Out of 10 films that contain titanium, I looked for one with a density of states near the Fermi level of 0.535 states/eV per atom, within 0.020 states/eV per atom. Each candidate was calculated in turn using PBEsol in VASP 6.6.1. The mean nearest-neighbour distance of each candidate is already known from earlier calculations and is listed in the table below.

```
candidate        crystal structure                    film  mean nearest-neighbour distance (Å)
Ti2SiGe3(100)                   C2                   4.3 Å                                 2.55
TiNbMo2(010)                  Imm2                   6.6 Å                                 2.64
HfTiC(010)                    Cmmm                  11.5 Å                                 2.15
TiNb3CN3(11-20)                R3m                   7.7 Å                                 2.05
Sc2TiNbGa4(110)                  –  8 Å, Ti at the surface                                 2.79
TiCoSi(10-10)                P-62m                  15.5 Å                                 2.38
TiTaSi4(001)                  P2/c                   8.3 Å                                 2.51
TiWSi4(010)                   Amm2                   8.4 Å                                 2.52
TiPdSi2(010)                Pmc2_1                   9.5 Å                                 2.41
TiMoSi2(100)                  Imm2                   4.6 Å                                 2.51
```

Among films that contain titanium, previous results show that the density of states near the Fermi level is mostly higher where the mean nearest-neighbour distance is larger, so the choice was guided by the mean nearest-neighbour distance.

1. I began with TiWSi4(010), which gives 0.607 states/eV per atom.
2. The value is above the target, so the next candidate has a smaller mean nearest-neighbour distance. This is TiTaSi4(001) (2.51 Å), which gives 0.531 states/eV per atom.

As this falls within the tolerance, this crystal is the one sought, and no further crystals were examined.